Using VASP with r2SCAN, runs at several values of the biaxial strain in the (0001) plane are made until the density of Ti3Al3C5 (P6_3/mmc) is within 0.009 g/cm³ of 3.975 g/cm³. Runs are available only at the following settings: -1, 0, +1 and +2 %.

At +2 %, the starting point, the result is 3.917 g/cm³. The value so far is too low. Since stretching a crystal usually lowers its density, the next setting to try is 0 %, and it gives 4.035 g/cm³.

The last two runs, joined by a straight line, give an estimate of about +1.0 %. The next run therefore goes to +1 %, the nearest available setting, giving 3.975 g/cm³. That is within the tolerance, so the search ends here.